# Search over biaxial strain in the (0001) plane for a target mean nearest-neighbour distance of In4Se3S (R3m)

The aim was to find the biaxial strain in the (0001) plane at which the mean nearest-neighbour distance of In4Se3S (R3m) reached 2.6351 Å, within 0.0010 Å. Each run was a PBE+D3(BJ) calculation in CP2K. Only -2.4, -1.6, -0.8 and 0 % were available as settings for the runs.

A first run was made at 0 %, giving 2.6415 Å. At this point the result was too high. It is known that stretching a crystal usually moves its atoms apart, so the search moved to -1.6 %. This gave 2.6275 Å. The straight line through the two latest points met the target at about -0.73 %. At -0.8 %, the nearest available setting, the result was 2.6346 Å. That value was close enough to 2.6351 Å, and the search stopped there, having taken three runs.